### Which strain along [1-100] under uniaxial stress brings HfSiC2 (P3m1) to the wanted Poisson's ratio?

This report tracks a search: we vary the strain along [1-100] under uniaxial stress for HfSiC2 (P3m1) until its Poisson's ratio reaches 0.3400 within 0.0007, calculating with PBEsol in Quantum ESPRESSO. At present the workflow accepts just the settings -2.4, -1.6, -0.8 and 0 %.

The first result is 0.3435, at −0.8 %. We are above the target, but one result cannot show the direction. A second run at −2.4 % gives 0.3535. A straight line through the last two runs reaches the target at about −0.24 %. The nearest available setting is 0 %, and it gives 0.3395. The result matches 0.3400 within the tolerance, and the search stops after three runs.